**Finding a crystal with the wanted formation energy among crystals of space group C2/m**

Which of 11 crystals of space group C2/m has a formation energy of -3.88 eV/atom, within 0.08 eV/atom? We calculate the formation energy one candidate at a time with r2SCAN+D3(BJ) in the unnamed code.

For every candidate, the mean atomic mass is known in advance. Here they are:

```
candidate	mean atomic mass (u)
KTi2BiO6	44.0
CuCl2	44.8
AlGa2Ag3O6	48.8
Sc2S3	37.2
Sc2O3	27.6
InSbS	89.5
Sc4InN5	36.5
Ga2Se2S3	56.2
HfSn2Se2S4	78.0
InS	73.4
Sc2Se3	65.4
```

For crystals of space group C2/m, earlier calculations suggest that the mean atomic mass and the formation energy tend to rise together: a higher mean atomic mass mostly means a higher formation energy. That guides which candidate to try.

Our first calculation is for AlGa2Ag3O6 and gives -1.69 eV/atom. The result is too high, so the next mean atomic mass should be lower. Sc2O3 has 27.6 u. It gives -3.83 eV/atom. This crystal meets the requirement, which finishes the search after two runs.